We sought the pressure at which the band gap of AlInO3 (P6_3/mmc) reaches 2.146 eV, within 0.009 eV, using PBE+D3 calculations in SIESTA 5.4.2. Runs are available at 0, 1.5, 3 and 4.5 GPa and at no other settings.

At 0 GPa, the calculated value is 2.087 eV. Since the first run was made at an extreme setting and the value obtained was too low, the remaining settings all lie on one side. Of these, 3 GPa is the next, and it gives 2.204 eV.

From the last two runs, a linear estimate puts the target at approximately 1.5 GPa. At 1.5 GPa, the closest available setting, the value is 2.146 eV. This meets the target within the tolerance, and the search is therefore complete.